# The Fermi velocity of Sc (hcp) as a function of pressure: search for the target value

The pressure at which the Fermi velocity of Sc (hcp) reaches 2.59 ×10⁵ m/s within 0.01 ×10⁵ m/s is sought. It is determined by PBEsol calculations with GPAW 26.7.0. Only 0, 1.5, 3 and 6 GPa are supported as settings for new runs.

A first run is made at 0 GPa, giving 2.44 ×10⁵ m/s. The opening run at the outermost setting gave too low a value. The search was accordingly continued on the only side left, with 1.5 GPa, for which 2.52 ×10⁵ m/s was obtained. From a straight line through the last two results, the target is expected at about 2.8 GPa. The run at 3 GPa, the nearest possible, gives 2.59 ×10⁵ m/s. This is within the tolerance, and the search ends.